## Which pressure gives Al (fcc) the wanted lattice parameter a

The goal is the pressure that brings the lattice parameter a of Al (fcc) to 3.985 Å, with a tolerance of 0.010 Å. The runs use PBE+D4 in CP2K. For this question, the workflow performs runs at 0, 5, 10, 15 and 20 GPa and at no intermediate setting.

The first run, at 10 GPa, gives 3.861 Å. Because pressure usually shortens the lattice parameters, a result that is too low points to 5 GPa as the next setting. That run gives 3.915 Å. From a linear estimate on the last two points, the target lies at about −1.5 GPa. The run at the nearest setting, 0 GPa, gives 3.982 Å. The target of 3.985 Å is met within the tolerance, so no further run is needed.